Calculations with MACE-MPA-0 in MACE 0.3.16 are performed on one candidate at a time to find which of 11 crystals that contain hafnium has a mean nearest-neighbour distance of 1.83 Å, within 0.02 Å. The following table gives the mean atomic mass of every candidate, which is known in advance.

```json
[
  {"candidate": "Ba3HfNb2O9 (P4/mmm)", "mean atomic mass (u)": 61.4},
  {"candidate": "HfSi2N4 (I-42d)", "mean atomic mass (u)": 41.5},
  {"candidate": "HfNb5N6 (P-31m)", "mean atomic mass (u)": 60.6},
  {"candidate": "HfPbO3 (Amm2)", "mean atomic mass (u)": 86.7},
  {"candidate": "Hf2TiGeO8 (C222)", "mean atomic mass (u)": 50.5},
  {"candidate": "HfV3N4 (Cmmm)", "mean atomic mass (u)": 48.4},
  {"candidate": "HfTi2CN2 (I4/mmm)", "mean atomic mass (u)": 52.4},
  {"candidate": "HfTiCr2N2 (Pm)", "mean atomic mass (u)": 59.7},
  {"candidate": "ZrHfTi2N4 (Pmmm)", "mean atomic mass (u)": 52.7},
  {"candidate": "HfTi2O6 (C2)", "mean atomic mass (u)": 41.1},
  {"candidate": "HfNb5CN5 (P3m1)", "mean atomic mass (u)": 60.4}
]
```

The choice of candidates was guided by earlier results for crystals that contain hafnium, according to which those with a higher mean atomic mass mostly show a larger mean nearest-neighbour distance. Calculation of Hf2TiGeO8 as the first candidate yields 1.97 Å. The value is too high, and HfTi2O6, having a lower mean atomic mass of 41.1 u, is therefore examined. It gives 1.84 Å. This crystal meets the target within the tolerance and is thus the one being looked for.